Screening crystals that contain strontium for a target bulk modulus

This search looked for a crystal among 14 crystals that contain strontium whose bulk modulus was 26 GPa to within 5 GPa. Each candidate was calculated separately with MACE-MPA-0 in MACE.

Values of mean nearest-neighbour distance for each candidate, taken from earlier calculations, were as follows.

| candidate | structure | mean nearest-neighbour distance (Å) |
|---|---|---|
| SrZn2SbAs | P3m1 | 2.749 |
| BaSrBi4O12 | P2/m | 2.211 |
| Sr2HfNbO6 | P4/m | 2.186 |
| SrCa3Mg8 | P3m1 | 3.291 |
| BaSrI2O | Ima2 | 2.873 |
| Ba2SrZr2SnO9 | Cmmm | 2.260 |
| SrSn2PbO6 | Fm-3m | 2.226 |
| SrCaCl4 | R-3m | 2.940 |
| Sr3Ru2Br2O5 | I4/mmm | 2.381 |
| SrLaSn8 | Amm2 | 3.191 |
| SrNbAl2O6 | P4/mmm | 1.989 |
| SrLaSi4 | P2/c | 2.619 |
| Sr5Sb3O12 | P-1 | 2.141 |
| Sr4AuPt3As4 | P6_3/mmc | 2.774 |

Earlier results for crystals that contain strontium showed that those with a larger mean nearest-neighbour distance mostly had a lower bulk modulus. This guided the choice of candidates.

Starting with Sr5Sb3O12, the result was 108 GPa.

Since the last result exceeded the target, Sr4AuPt3As4 was tried next, as its mean nearest-neighbour distance of 2.774 Å was larger. It gave 71 GPa.

The value was too high. The search moved to a larger mean nearest-neighbour distance with SrLaSn8 (3.191 Å), which gave 43 GPa.

To bring the value down toward the target, SrCa3Mg8 was taken next for its larger mean nearest-neighbour distance of 3.291 Å. The result was 29 GPa.

The tolerance was met with this crystal, and the search ended.